Solution sheet: strain along [010] under uniaxial stress and the volume per atom of Ge3SnO8 (Immm)

Task: find the strain along [010] under uniaxial stress at which Ge3SnO8 (Immm) has a volume per atom of 10.02 Å³, within 0.02 Å³. The runs use PET-OMAD-S in UPET. The choice of setting is limited to -2.4, -1.2, 0, +1.2 and +2.4 %.

Start at 0 %. The result is 10.12 Å³. At this point the value is too high. The next setting follows from a known fact: stretching a crystal usually gives it more volume. So we take -1.2 %. This gives 10.03 Å³. This is within the tolerance of the target value. We stop here after two runs.